Among 11 crystals of space group P2/m, one with a longitudinal speed of sound of 6.3 km/s (tolerance 0.1 km/s) is sought. Candidates are calculated one by one using MACE-MPA-0 in MACE 0.3.16. Earlier calculations give the following values of volume per atom for the candidates.

| candidate | volume per atom (Å³) |
|---|---|
| TiCr2MoN4 | 9.1 |
| Cd2Sn4Se3S3 | 25.1 |
| ScInCu2O4 | 13.8 |
| Fe2NiPt | 12.9 |
| Y4PClO4 | 17.1 |
| Ge4Te2SeS | 24.1 |
| Ta12AlAgPt2 | 17.3 |
| In2NiAg | 20.4 |
| SiGe2SnO8 | 10.0 |
| GaInAg2O4 | 14.0 |
| Li4CoCuO4 | 9.7 |

In earlier results for crystals of space group P2/m, volumes per atom and longitudinal speeds of sound mostly moved in opposite directions: a larger volume per atom, a lower longitudinal speed of sound. This trend guides the selection here.

First candidate: ScInCu2O4. Calculated longitudinal speed of sound: 5.6 km/s. Since the result is below target, Li4CoCuO4 is chosen for its smaller volume per atom of 9.7 Å³. It gives 6.3 km/s. The value agrees with 6.3 km/s within tolerance, which identifies this crystal as the one being searched for.